Among 9 crystals that contain aluminium, we search for a minimum direct gap of 5.8 eV, with a tolerance of 0.2 eV. The minimum direct gap is calculated for one candidate after another, with PBEsol0 in VASP. The relaxation of the structures was done beforehand, with PBEsol.

The following table lists the mean atomic mass of the candidates, which is already known.

```json
[
  {"candidate": "GaAl3As4 (P-43m)", "mean atomic mass (u)": 56.3},
  {"candidate": "ScAlMgO4 (R3m)", "mean atomic mass (u)": 22.9},
  {"candidate": "Al2SbAs (P-4m2)", "mean atomic mass (u)": 62.7},
  {"candidate": "Al3SbAsP (Imm2)", "mean atomic mass (u)": 51.4},
  {"candidate": "Al3GaSb4 (P-43m)", "mean atomic mass (u)": 79.7},
  {"candidate": "AlGa2InO6 (R3)", "mean atomic mass (u)": 37.7},
  {"candidate": "AlAgSeS (Cc)", "mean atomic mass (u)": 61.5},
  {"candidate": "AlGaP2O8 (C2)", "mean atomic mass (u)": 23.9},
  {"candidate": "YAl2N3 (P3m1)", "mean atomic mass (u)": 30.8}
]
```

Earlier results for crystals that contain aluminium show a trend. Those with a higher mean atomic mass mostly have a smaller minimum direct gap. I used this to choose the next candidate.

We start with Al3SbAsP. The result is 2.5 eV. That value is too low. We move to a lower mean atomic mass and take AlGaP2O8, whose mean atomic mass is 23.9 u. The result is 7.6 eV. The last two results give a linear estimate of about 33.6 u for the mean atomic mass. Among those left, YAl2N3 is nearest, at 30.8 u. It gives 4.5 eV. The search ends here without a match. From the results so far and the search rule, the wanted crystal should have a mean atomic mass between 23.9 u and 30.8 u. None of the untried candidates has a mean atomic mass in this range. The closest result was that of YAl2N3, with 4.5 eV.